# Finding a crystal with a wanted Drude plasma energy among crystals of space group F222 that contain silicon

The question is which of 8 crystals of space group F222 that contain silicon has a Drude plasma energy of 4.3 eV, within 0.1 eV. We calculate the Drude plasma energy with r2SCAN in the unnamed code, one candidate at a time. We start from the volume per atom of each candidate, which earlier calculations provide:

```
candidate   volume per atom (Å³)
WSiGe                     14.220
HfTiSi4                   15.043
TiWSi4                    13.656
TiNbSi4                   14.290
TiTaSi4                   14.202
ZrTiSi4                   15.362
TiSiGe                    14.889
HfTiSi2Ge2                15.885
```

Among crystals of space group F222 that contain silicon, a larger volume per atom has mostly gone together with a higher Drude plasma energy in earlier results. That trend helps decide which candidate to try next.

For the first candidate, HfTiSi4, the result is 5.6 eV.

Since the value is too high, we picked TiTaSi4, which has a smaller volume per atom of 14.202 Å³. The result is 4.3 eV.

This crystal meets the target within the tolerance, so no further candidates were needed after two runs.